Using r2SCAN in the unnamed plane-wave code, we searched for the biaxial strain in the (0001) plane giving a density of 20.697 g/cm³ for Re (hcp), to within 0.070 g/cm³. The available runs covered -2.4, -1.2, 0, +1.2 and +2.4 % and no other settings.

We started at 0 %, which gave 21.037 g/cm³. The value was too high. Since stretching a crystal usually lowers its density, the next run used +2.4 %, which gave 20.409 g/cm³. A linear estimate from the last two runs put the target near +1.3 %, so we ran at +1.2 %, the closest setting available. It gave 20.719 g/cm³. That result lay close enough to the target of 20.697 g/cm³, so no further runs were made.